Finding the thickness of a film with (11-20) faces that gives Al3GaAs3P (R3m) a chosen ionisation energy

For Al3GaAs3P (R3m), which thickness of a film with (11-20) faces gives an ionisation energy of 5.319 eV, within 0.020 eV? We answer this with calculations in Quantum ESPRESSO 7.5, using PBE. The choice of settings is limited to 4, 6, 8 and 10 Å, and no further values can be calculated.

The search starts at 4 Å. The result there is 5.635 eV.

With the first setting already at the limit of the range and its result too high, every remaining candidate lies on one side. Next in line is 6 Å, with a result of 5.372 eV.

That was a move in the right direction, though not a large enough one. Going further, to 8 Å, gives 5.369 eV.

Moving in the same direction, since the last step did not go far enough, we try 10 Å and obtain 5.321 eV.

This is within the tolerance of the target, and the search is complete.